**Screening the formation energy of crystals that contain tantalum**

The search covers 13 crystals that contain tantalum, looking for a formation energy of -0.465 eV/atom with a tolerance of 0.040 eV/atom. Each candidate is calculated separately with PBEsol in Quantum ESPRESSO.

Values of the volume per atom, known from earlier calculations, are given for each candidate in the table below.

```
candidate           volume per atom (Å³)
TaNb3Sb4 (Pmm2)                     20.7
TaWMoP3 (R3)                        14.6
Ta3Nb2VN6 (P321)                    10.9
TaNb3As2N2 (Cm)                     13.8
Ti3TaSi2Ge2 (Pmmm)                  15.2
LiTaSe3 (R3c)                       21.3
TaWCN (P-6m2)                       10.5
TaAlCoRu (P4mm)                     13.6
TaMo (I4_1/amd)                     16.3
TaNbN2 (P4/mmm)                     10.5
ZrTaC2 (P4/nmm)                     11.8
TaNbNi2 (P4/mmm)                    13.8
HfTa2C3 (I4/mmm)                    11.3
```

Within crystals that contain tantalum, those with a larger volume per atom have mostly shown a higher formation energy in earlier results, and the selection follows this rule. The search opens with TaNb3As2N2, at -0.794 eV/atom. This is too low, so a crystal with a larger volume per atom is next: TaMo, with 16.3 Å³. It gives -0.093 eV/atom. From a linear estimate, the target should correspond to a volume per atom of about 15.0 Å³. Next is Ti3TaSi2Ge2, whose volume per atom of 15.2 Å³ is nearest to that, giving -0.472 eV/atom. This is the crystal that matches -0.465 eV/atom, found after three runs.